Biaxial strain in the (001) plane needed to reach a target density in NiPtSiGe (Pmc2_1)

For NiPtSiGe (Pmc2_1), the question is which biaxial strain in the (001) plane gives a density of 10.173 g/cm³, within 0.008 g/cm³. Calculations with PET-OMat-S, run in UPET 0.3.1, are used to answer it. For this question, results exist at -1, -0.5, 0, +0.5 and +1 % only.

The search starts at +1 %, and the value there is 10.046 g/cm³. The value so far is too low. Since stretching a crystal usually lowers its density, the next setting to try is +0.5 %, which gives 10.091 g/cm³.

From the last two runs, a linear estimate places the target at roughly −0.41 %. The next run is at −0.5 %, the closest available setting, and yields 10.173 g/cm³. The value is within the tolerance, which completes the search after three runs.